Using PBE in the unnamed plane-wave code, the pressure was adjusted from run to run to bring the shortest interatomic distance of HfSi2 (Cmcm) to 2.414 Å, within 0.001 Å. The available settings are limited to 0, 0.9, 2.1, 4.5 and 9 GPa.

Run 1 is at 0 GPa and gives 2.421 Å.

The value so far is too high. Since pressure usually brings the atoms closer together, the next run used 2.1 GPa, which gave 2.414 Å.

That lies close enough to 2.414 Å, and the search stops after two runs.